**Finding a target bulk modulus among crystals that contain phosphorus**

Among 11 crystals that contain phosphorus, one is sought whose bulk modulus lies within 2.00 GPa of 54.19 GPa. Candidates are calculated one after the other, using PBEsol in the unnamed plane-wave code. Earlier calculations provide these values of the mean nearest-neighbour distance:

| candidate | structure | mean nearest-neighbour distance (Å) |
|---|---|---|
| GaIn5BiP5 | Pmm2 | 2.54 |
| Al2Ga4P5N | C2 | 2.19 |
| In6SbAs3P2 | P3m1 | 2.61 |
| In3Sb2P | Imm2 | 2.64 |
| Al3CuP2S2 | P-4m2 | 2.31 |
| GaB2P3 | P3m1 | 2.02 |
| AlGaIn4As4P2 | P1 | 2.46 |
| Li2AuP | P6_3/mmc | 2.50 |
| Al2Ga4As3P3 | P1 | 2.38 |
| Ba3Na3Bi2P | P-6 | 3.24 |
| CuPSe | Pnma | 2.23 |

The choice is guided by earlier results for crystals that contain phosphorus. In these, a larger mean nearest-neighbour distance mostly comes with a lower bulk modulus.

In3Sb2P is calculated first. It gives 48.98 GPa. The result is below the target. The next candidate should have a smaller mean nearest-neighbour distance. GaIn5BiP5, at 2.54 Å, gives 61.15 GPa. A linear estimate from the last two results gives a mean nearest-neighbour distance of about 2.60 Å. The closest remaining candidate is In6SbAs3P2, at 2.61 Å. The result is 55.56 GPa. That is close enough to 54.19 GPa. This crystal is the one looked for.